Finding the thickness of a film with (11-20) faces at which WSiC2 (R3m) reaches a given mean nearest-neighbour distance

WSiC2 (R3m): which thickness of a film with (11-20) faces gives a mean nearest-neighbour distance of 1.8791 Å, to within 0.0010 Å? Calculations with PBEsol in GPAW should answer this. We are restricted to 4.6, 6.2, 7.7 and 9.3 Å. Any other setting cannot be run.

The first calculation, at 9.3 Å, comes out at 1.8976 Å.

An end setting was used first and its value is too high. Only one side is left to search, and 6.2 Å comes next, with 1.8793 Å.

Inside the tolerance, so search finished. Total: two runs.